Among 10 crystals of space group C2/m, one with a mean nearest-neighbour distance of 2.701 Å, within 0.020 Å, is sought. Calculations use PBE+D3(BJ) in VASP 6.6.1, one candidate per run.

The table below gives the mean atomic mass of every candidate, which is known beforehand.

```
candidate,mean atomic mass (u)
Sb4Te5Se,120
VSnS4,50
PtWS4,85
As2Te3,107
ZrHfO4,56
InSn,117
As,75
MoSeS,69
AuSe,138
SnTeSe,108
```

Within crystals of space group C2/m, earlier results link a higher mean atomic mass to a larger mean nearest-neighbour distance in most cases. The selection relies on this.

Starting with VSnS4, the calculated mean nearest-neighbour distance is 2.407 Å.

To raise the value, a crystal with a higher mean atomic mass is taken: As, at 75 u. Its result is 2.688 Å.

This crystal is the one sought. The search is complete.